Number of layers as a control on the band gap of Al2SeS (R3m)

The aim is to find the number of layers at which Al2SeS (R3m) attains a band gap of 2.004 eV, to within 0.030 eV. Calculations with PBEsol+D3 in GPAW 26.7.0 provide the answer. Runs are available at 1, 2, 3 and 4 layers and at no other settings.

We begin at 3 layers and obtain 1.440 eV. The value lies below the target. One run alone does not reveal the direction, so we try 1 layer next and obtain 1.994 eV. With this result inside the tolerance, the search concludes.